Tuning the band gap of ScAlCl6 (single layer) by biaxial strain in its plane

Goal: find the biaxial strain in its plane at which the band gap of ScAlCl6 (single layer) equals 3.69 eV to within 0.01 eV. Method: PBEsol calculations in FLEUR. Before these calculations, the structures had been relaxed with r2SCAN, which is a different method. The available settings are 0, +0.75, +1.5 and +3 %. Values between them cannot be run.

At +1.5 %, the first run gives 3.75 eV. The result is too high, and one point does not give a direction. A second run at 0 % gives 3.79 eV. A straight line through the last two runs reaches the target at about +3.75 %. The nearest available setting is +3 %, and it gives 3.69 eV. The value is close enough to the target of 3.69 eV, so no further run is needed.